Using SevenNet 0.13.0 at the SevenNet-l3i5 level, I search 10 crystals of four elements for a volume per atom of 14.519 Å³, with a tolerance of 0.300 Å³, calculating one candidate at a time. Below, the candidates are listed with their mean atomic mass, which is already known.

```
candidate            mean atomic mass (u)
TaWMo2P4 (P-6m2)                    85.07
Mg2TiGeO6 (R3)                      26.51
Sr2HfRuO6 (I4/m)                    55.08
Cd6TeSe2S3 (P3m1)                   88.02
BaGeH2O4 (I-42d)                    34.50
TaAlSi2O8 (I-4m2)                   32.67
ZnCr4GeC2 (P-6m2)                   46.25
NaNb2AgO6 (R3)                      41.27
CdSiH3F3 (Pmmm)                     25.06
BaSn3Pb2O9 (P4/mmm)                 70.12
```

Among crystals of four elements, a higher mean atomic mass has mostly gone with a larger volume per atom in earlier results, and I rely on this to choose among the candidates.

1. I start with Mg2TiGeO6, whose volume per atom comes out as 10.329 Å³.
2. The value lies below the target, so I select NaNb2AgO6, with a higher mean atomic mass of 41.27 u. I find 12.729 Å³.
3. A straight line through the last two results puts the target at a mean atomic mass of about 52.28 u. Of the remaining candidates, Sr2HfRuO6 (55.08 u) comes closest and gives 13.222 Å³.
4. The result falls short of the target. I therefore choose BaSn3Pb2O9, whose mean atomic mass is higher at 70.12 u, and obtain 14.276 Å³.

BaSn3Pb2O9 reaches the target with 14.276 Å³, after four runs in total.